## Finding the biaxial strain in its plane that gives GeIBr (single layer) its wanted mean nearest-neighbour distance

The task: find the biaxial strain in its plane that gives GeIBr (single layer) a mean nearest-neighbour distance of 2.9454 Å, within 0.0007 Å. We use PBE in CP2K 2026.2. Only the settings 0, +0.5, +1 and +1.5 % are available for a run, and the search stays within them.

We start at 0 % and obtain 2.9304 Å. So far the value is too low. We know that stretching a crystal usually moves its atoms apart. This points to +0.5 % as the next setting, and it yields 2.9353 Å. The last two runs, joined by a straight line, point to about +1.53 %. At +1.5 %, the nearest available setting, we find 2.9449 Å. That is close enough to the target of 2.9454 Å, and the search ends here.